The task: find, among 12 crystals that contain niobium, a crystal whose mean nearest-neighbour distance is 2.311 Å, within 0.030 Å. Each candidate gets its own optB88-vdW calculation in CP2K.

We already know the mean atomic mass of every candidate, as the table shows.

| candidate | mean atomic mass (u) |
|---|---|
| TaNb2N3 (R32) | 68.1 |
| TaNbB2 (P4/mmm) | 73.9 |
| NbSiC2 (P-4m2) | 36.3 |
| TiTaNbC3 (P3m1) | 59.6 |
| NbPd2 (Immm) | 101.9 |
| TaNb2N3 (Amm2) | 68.1 |
| Nb2W3 (I4/mmm) | 147.5 |
| NbSbCl8 (Cmmm) | 49.8 |
| Ti2NbCN2 (Imm2) | 38.1 |
| TaNbTe2S2 (P3m1) | 98.9 |
| Ti2TaNbN4 (Pmm2) | 53.2 |
| TiNbAlC (P-6m2) | 44.9 |

Among crystals that contain niobium, a higher mean atomic mass mostly goes with a larger mean nearest-neighbour distance, according to earlier results. This guides our next pick.

Our first choice, Ti2NbCN2, yields 2.133 Å. That is too low, so we turn to a crystal with a higher mean atomic mass: Ti2TaNbN4, with 53.2 u. It gives 2.166 Å. Since the value lies below the target, we move to a higher mean atomic mass and take TaNbB2, at 73.9 u. It yields 2.307 Å. The result lies within the tolerance of the target, which makes this the crystal we seek.